Finding the share of Si replaced by Ge that gives Si (diamond) a chosen density

Target: a density of 5.29 g/cm³ ± 0.10 g/cm³ for Si (diamond). Setting varied: share of Si replaced by Ge. Method: r2SCAN, run in GPAW. Runs are possible only at the following settings: 0, 25, 62.5, 87.5 and 100 %.

A first run at 87.5 % yields 4.94 g/cm³. This is too low, and one run does not show which way to go. A second run at 25 % gives 3.13 g/cm³.

A linear estimate from the last two runs gives about 100 %. The next run uses the nearest setting, 100 %, and gives 5.26 g/cm³. The result is close enough to 5.29 g/cm³, and the search is complete after three runs.

In order, the runs were as follows.

```
share replaced (%),density (g/cm³)
87.5,4.94
25,3.13
100,5.26
```